# Adjusting share of Se replaced by Te to reach a chosen lattice parameter a in ZrSeS (single layer)

For ZrSeS (single layer), I searched for the share of Se replaced by Te that brings the lattice parameter a to 3.7182 Å ± 0.0030 Å. All runs used PET-OMat-S+D3(BJ) in UPET. Calculations can be carried out at 0, 25, 50 and 75 % and at no other setting.

At 50 %, the first result was 3.7407 Å. With the value too high and only one run done, I chose 75 % as a probe. It gave 3.7577 Å. The linear estimate from the two latest runs is 17 %. Taking the nearest setting, 25 %, I obtained 3.7180 Å. The result lies within the tolerance of the target, so no further runs are needed.